# Finding the right pressure for the change in volume per atom of Rb2HgF4 (I4/mmm)

The change in volume per atom of Rb2HgF4 (I4/mmm) should come to -2.747 %, within 0.200 %. The question is which pressure achieves this, and r2SCAN calculations in VASP settle it. The calculations could be run only at 0.5, 1, 1.5 and 2 GPa.

The first run, at 0.5 GPa, gives -1.241 %. The first result, from an end of the range, was too high. All remaining settings lie on one side of it. The next choice is 1.5 GPa. That run returns -3.408 %. Drawing a straight line through the last two results points to about 1.19 GPa. The closest setting we can use is 1 GPa. It gives -2.356 %. The search ends without a match. Settings 1 GPa and 1.5 GPa are neighbours, and the target of -2.747 % lies between their results. Neither result is within the tolerance, though. The closer of the two is 1 GPa, at -2.356 %. A straight line between them would reach the target at about 1.19 GPa.